### In search of the right biaxial strain in the (0001) plane: the density of TiMoGe2 (P-6m2)

Calculations with r2SCAN, performed in VASP, are used to locate the biaxial strain in the (0001) plane at which TiMoGe2 (P-6m2) has a density of 7.417 g/cm³, within 0.010 g/cm³. Calculations are available only at the following settings: 0, +0.8, +1.6 and +2.4 %.

At +0.8 %, the starting point, the calculation returns 7.492 g/cm³.

It is well established that stretching a crystal usually lowers its density. As the current result was too high, the setting +2.4 % was the sensible next choice, and it returned 7.387 g/cm³.

A linear estimate from the two most recent results points to roughly +1.94 %. The closest setting that can be used is +1.6 %, and it yields 7.443 g/cm³.

The target of 7.417 g/cm³ lies between the results for +1.6 % and +2.4 %, two settings that sit next to each other, and both fall outside the tolerance. The better of them is +1.6 %, with 7.443 g/cm³. Were a setting between them available, linear interpolation indicates it would lie near +1.97 %.

Taken together, the runs described above are set out in the table that follows, in chronological order.

```
strain (%)  density (g/cm³)
0.8                   7.492
2.4                   7.387
1.6                   7.443
```